Out of 12 crystals of space group P3m1 that contain selenium, one is sought whose density equals 6.941 g/cm³ within 0.100 g/cm³. The density is computed candidate by candidate with PBEsol in the unnamed plane-wave code.

The mean atomic mass is already known for every candidate. The table below lists it.

```
candidate	mean atomic mass (u)
Pb6Te2Se3S	147
CdHgSnSe3	111
Mg3Zn3SeS5	42
BeCdHgSe3	93
Cd4TeSe2S	96
Cd3Hg3Te4Se2	134
Mg3Hg3SeS5	76
Ni3Cu3SeS5	50
Zn2SeS	60
NaLiTeSe	59
Mg3Cd3SeS5	54
Pb2SeS	131
```

The choice among candidates rests on a trend seen earlier for crystals of space group P3m1 that contain selenium. There, a higher density mostly accompanies a higher mean atomic mass.

The calculation begins with Mg3Cd3SeS5 and yields 3.716 g/cm³.

The target lies above this value. The next crystal should have a higher mean atomic mass, and Cd3Hg3Te4Se2, at 134 u, is chosen. Its result is 6.889 g/cm³.

This crystal meets the target of 6.941 g/cm³ within the tolerance. Two runs were needed in total.